This search looks for a crystal with an effective hole mass of 0.280 mₑ, within 0.020 mₑ, among 12 crystals of three elements. Each candidate in turn gets a PBE calculation in Elk. Before these calculations, we relax all crystal structures with PBEsol.

The following table lists the band gap for each candidate, taken from earlier calculations.

| candidate | band gap (eV) |
|---|---|
| Ga2CS (R3m) | 0.88 |
| Al2AsP (R3m) | 1.38 |
| BaLi2Se2 (I4/mmm) | 1.64 |
| Li2ZrN2 (P-3m1) | 1.75 |
| HfTiO4 (Cmmm) | 2.18 |
| CaMg2As2 (P-3m1) | 1.21 |
| Zn3Te2Se (I-4m2) | 1.12 |
| Al4Sb3As (P-43m) | 0.81 |
| KMgH3 (cubic perovskite) | 2.61 |
| SiSnC2 (P3m1) | 1.68 |
| LaAlP2 (P3m1) | 0.51 |
| MgSc2Se4 (spinel) | 1.07 |

Among crystals of three elements, a larger band gap mostly goes with a larger effective hole mass, according to earlier results. The search uses this to choose among the candidates.

First, we calculate Li2ZrN2 and obtain 0.502 mₑ.

This is too high, so the next candidate has a smaller band gap: Al2AsP, at 1.38 eV. It gives 0.285 mₑ.

The search therefore ends with this crystal as the one sought.